Volume per atom of Ba6In5N (R-3c) as a function of biaxial strain in the (11-20) plane

The aim is to find the biaxial strain in the (11-20) plane at which the volume per atom of Ba6In5N (R-3c) reaches 36.2 Å³, within 0.1 Å³. This is determined with PBE calculations in VASP 6.6.1. Runs are available at -3.6, -2.4, -1.2 and 0 % and at no intermediate or further settings.

The first calculation is done at 0 % and gives 36.8 Å³. So far the result is too high. From physics, stretching a crystal usually gives it more volume. Accordingly, -1.2 % was run next, and it gave 36.4 Å³.

The last step went in the right direction but not far enough, so the next run is at -2.4 %. It gives 35.9 Å³. The results for the neighbouring settings -2.4 % and -1.2 % enclose 36.2 Å³, but both miss it by more than the tolerance. The search therefore finds no suitable setting. The closest value is 36.4 Å³ for -1.2 %, and a straight line between the two results gives about -1.7 %.